Among 11 crystals that contain europium, a crystal is sought whose maximum atomic spin moment is 6.69 μB, within 0.01 μB. Each candidate is calculated in turn with PBE+U, using VASP 6.6.1. For each candidate, previous calculations provide the volume per atom, as shown below.

```
candidate   structure  volume per atom (Å³)
EuSi2B2        I4/mcm                  17.6
EuAl2Fe3       P6/mmm                  16.4
NaEuSn         P6_3mc                  32.0
EuInBiSb       P6/mmm                  32.6
EuAl10Au2        Cmcm                  18.2
BaEu2MoO6       Fm-3m                  17.0
KEuFe4As4      P4/mmm                  19.6
Eu2Ag12As7        P-6                  20.6
EuCd9Ni2       P6/mmm                  22.3
Eu3Te2S         P-3m1                  33.3
EuCoO2           Cmmm                  13.9
```

Previous calculations on crystals that contain europium show a tendency for the maximum atomic spin moment to be larger when the volume per atom is larger, and this informs the selection. For the first candidate, EuInBiSb, the maximum atomic spin moment is found to be 6.74 μB. The result exceeds the target, so the search turns to a smaller volume per atom. With EuSi2B2, whose volume per atom is 17.6 Å³, the value is 6.71 μB. As the value is above the target, EuCoO2 is tried next, having a smaller volume per atom (13.9 Å³). It yields 6.69 μB. This lies within the tolerance of the target, and the crystal is the one looked for. The search ends after three runs.